Which of 11 crystals that contain tin has a band gap of 1.151 eV, within 0.050 eV? I calculated the band gap with r2SCAN in the unnamed plane-wave code, one candidate at a time. I used crystal structures that had already been relaxed with r2SCAN+rVV10.

Each candidate's mean atomic mass was available before the search:

| candidate | mean atomic mass (u) |
|---|---|
| CuSn3O4 (Amm2) | 60.5 |
| MgSn3O4 (Amm2) | 55.6 |
| Sn3Te4 (R-3m) | 123.8 |
| Zn3Sn5O8 (P4mm) | 57.4 |
| ZnSn4PbN2 (P-6m2) | 96.9 |
| MgZn2Sn5O8 (Pmm2) | 54.8 |
| CdSn3O4 (Amm2) | 66.6 |
| Mg2ZnSn5O8 (Pmm2) | 52.2 |
| Mg3Sn5O8 (P4mm) | 49.7 |
| Si3Ge2Sn3C4 (P3m1) | 52.8 |
| ZnSn3O4 (Amm2) | 60.7 |

In earlier results for crystals that contain tin, a higher mean atomic mass is mostly paired with a smaller band gap. I used that pattern to decide which candidate to try.

The first candidate is Mg3Sn5O8, and its band gap comes out as 1.330 eV.

The result is above the target, so I picked MgSn3O4, whose mean atomic mass is higher at 55.6 u. It gives 1.153 eV.

This crystal fits the target of 1.151 eV, and I stopped there after two runs.